Among 14 crystals that contain gallium, one with a minimum direct gap of 0.56 eV, within 0.06 eV, was searched for by calculating candidates one by one with rev-vdW-DF2 in Quantum ESPRESSO.

The volume per atom of each candidate, known from earlier calculations, is listed in the following table.

| candidate | structure | volume per atom (Å³) |
|---|---|---|
| Ga3SbTe4Se2 | Pm | 28.17 |
| GaInS2 | Cm | 22.15 |
| GaSe | R-3m | 25.01 |
| GaBAsN | Amm2 | 16.72 |
| Ga4TeSe3 | P3m1 | 26.35 |
| Ga4TeSe3 | P6_3mc | 26.34 |
| Ga2TeSe | P3m1 | 27.77 |
| GaB3As2N2 | Pmm2 | 13.96 |
| Mg2Ga2Te2S3 | P-3m1 | 24.13 |
| GaAs | wurtzite | 23.04 |
| LiGa3As2Se2 | P-4m2 | 23.35 |
| GaB5P3N3 | P-6m2 | 13.29 |
| Ga2Cd2O5 | P-3m1 | 11.82 |
| Ga2SeS | P-6m2 | 23.32 |

Among crystals that contain gallium, a larger volume per atom has mostly gone with a smaller minimum direct gap in earlier results. The search was guided by this relation.

With Mg2Ga2Te2S3 as the first candidate, the minimum direct gap is 1.73 eV. Being too high, the value calls for a larger volume per atom. For Ga3SbTe4Se2, with 28.17 Å³, the result is 0.45 eV. Following the linear estimate of about 27.82 Å³ for the volume per atom, the next candidate was Ga2TeSe (27.77 Å³), which yields 0.21 eV. The result for Ga2TeSe moved away from the target, contrary to the rule of thumb, so the volume per atom is evidently not the only factor. The search continues. With the value below the target, we turned to GaSe, whose volume per atom is smaller at 25.01 Å³, giving 0.52 eV. After four runs, GaSe gives 0.52 eV, which meets the target of 0.56 eV.